The share of Si replaced by Sn that gives Si5GeN8 (Pm) a chosen band gap

The task is to find a share of Si replaced by Sn for Si5GeN8 (Pm). At that share of Si replaced by Sn, the band gap should be 4.0 eV, within 0.2 eV. Calculations with PBE in SIESTA answer this. The settings at which a calculation may be performed are restricted to 0, 20, 60 and 80 %.

The search begins at 80 %. There the value is 0.7 eV. The first value was too low. It came from a setting at the end of the range. Every other setting lies on the same side. We try 60 % and get 1.1 eV. The last step went the right way but not far enough. So the next run is further on, at 20 %. It gives 2.7 eV. The last change helped but fell short. Continue in the same direction to 0 %. There the value is 3.9 eV. The target is met within the tolerance. That ends the search after four runs.